Which of 11 crystals that contain nickel has a density of 9.1 g/cm³, within 0.1 g/cm³? We calculate the density for one candidate at a time with PBE in VASP 6.6.1.

As a guide, here is the known mean atomic mass of every candidate.

```
candidate,structure,mean atomic mass (u)
TiNiS2,P-6m2,42.7
AlNi4,P-6m2,52.4
NiGe,Fd-3m,65.7
NiSi3,Fm-3m,35.7
Ni2Si,Pnma,48.5
NiMoSi3,cubic perovskite,47.8
Mg2NiSe3,Cc,57.4
Ti3NiSi4,R3,39.3
NiSi2,P4/mmm,38.3
Al5Co3Ni2,P4/mmm,42.9
TaNiN2,R-3m,66.9
```

Earlier results for crystals that contain nickel link the two properties: a higher mean atomic mass usually means a higher density. We use this to choose.

AlNi4 is tried first. Its density is 7.5 g/cm³. This lies below the target. We move to a higher mean atomic mass and pick NiGe (65.7 u). It gives 7.9 g/cm³. That is too low. So we take a crystal with a higher mean atomic mass: TaNiN2, at 66.9 u. It gives 9.0 g/cm³. That matches the target of 9.1 g/cm³. The search ends here.